### Si3Ge2 (R3m): choice of biaxial strain in the (0001) plane for a target strain normal to the plane

This entry looks for the biaxial strain in the (0001) plane at which Si3Ge2 (R3m) has a strain normal to the plane of 0.5 %, within 0.1 %. The runs use Tersoff in LAMMPS 22 Jul 2025. The choice of setting is limited to -2.4, -1.2, +1.2 and +2.4 %.

At -2.4 %, the first result is 1.2 %. A value that is too high calls for a change of setting. It is known that a crystal that is stretched in a plane usually gets thinner across it. This points to -1.2 %. With -1.2 %, the value is 0.6 %. That is within the allowed distance from 0.5 %. The search is complete.